Screening crystals that contain lead by minimum direct gap

The question here is which of 11 crystals that contain lead has a minimum direct gap of 3.16 eV, within 0.08 eV. We calculate the minimum direct gap for one candidate at a time, using PBE in ABINIT.

From earlier calculations, the formation energy of each candidate is already known. The values are listed below.

| candidate | formation energy (eV/atom) |
|---|---|
| TiSnPb2O6 (R3m) | -1.79 |
| CsPbBr3 (cubic perovskite) | -1.40 |
| SrSn2PbO6 (I-42m) | -1.73 |
| HfTiPb2O6 (P4/mmm) | -2.36 |
| Cs2SnPbCl6 (P4/mmm) | -1.54 |
| In2Pb2O5 (Ima2) | -1.20 |
| Si5PbC6 (P3m1) | 0.17 |
| SrSn2PbO6 (Fm-3m) | -1.69 |
| CsPbF3 (I4/mcm) | -2.52 |
| SrTi2PbO6 (Pmm2) | -2.72 |
| BaTi2PbO6 (P4/mmm) | -2.68 |

In crystals that contain lead, as earlier results show, the minimum direct gap mostly decreases as the formation energy becomes higher. This served as our guide in the search.

First we calculate TiSnPb2O6 and obtain 2.57 eV. Since the value is too low, the next choice is CsPbF3, with a lower formation energy of -2.52 eV/atom. Its result is 3.13 eV. That matches the target of 3.16 eV, and the search stops after two runs.